We require the biaxial strain in the (001) plane that brings the mean nearest-neighbour distance of In2AsP (P-4m2) to 2.5546 Å (tolerance 0.0010 Å). Runs were made with VASP 6.6.1 at the LDA level. The settings that can be calculated are -1, 0, +1 and +2 %. Values in between cannot be run.

Starting at 0 %, the value obtained is 2.5620 Å. Because stretching a crystal usually moves its atoms apart, a value that is too high points towards -1 %. That setting is run next and yields 2.5545 Å. The result is within tolerance of the target of 2.5546 Å, and the search closes here.